We seek the thickness of a film with (001) faces at which AlAs (Pa-3) has a minimum direct gap of 2.082 eV, within 0.050 eV. The answer comes from PBEsol calculations in VASP. We can compute results at 3.5, 7, 10.4 and 13.9 Å, and at no other setting.

A first run at 7 Å gives 1.892 eV.

This value is too low. With only one run, the direction is open. A second run at 13.9 Å gives 1.032 eV.

That step made things worse. The next run is on the other side, at 3.5 Å, and gives 2.095 eV.

This is within the tolerance, and the search ends.